At which biaxial strain in the (001) plane does the minimum direct gap of GeSnN2 (Ima2) come to 2.037 eV, within 0.005 eV? Calculations with HSE06@PBE in GPAW answer this. The crystal structures were relaxed beforehand with PBEsol, a different method from the one used for these values. The settings that can be run are 0, +0.5, +1 and +1.5 %, and nothing in between.

We start at 0 % and obtain 2.005 eV. Since the starting setting was an extreme one and its result came out too low, the search can only move in one direction. Trying +0.5 % gives 2.038 eV. This result lies within the tolerance, and the search ends here. Exactly 2.037 eV corresponds, by interpolation between the runs, to about +0.485 %.